Which biaxial strain in the (110) plane gives TaNbC2 (P4/mmm) a density of 10.75 g/cm³, to within 0.03 g/cm³? Runs with PET-OMat-S in UPET 0.3.1 settle the question. For this task, you pick your runs from -1, 0, +1 and +2 % and from nothing else.

Run one uses 0 % and returns 10.92 g/cm³.

So far the result is too high. We know that stretching a crystal usually lowers its density. This tells us which side to search, and the next run uses +1 %, which gives 10.75 g/cm³. This lies within the tolerance, so the search stops.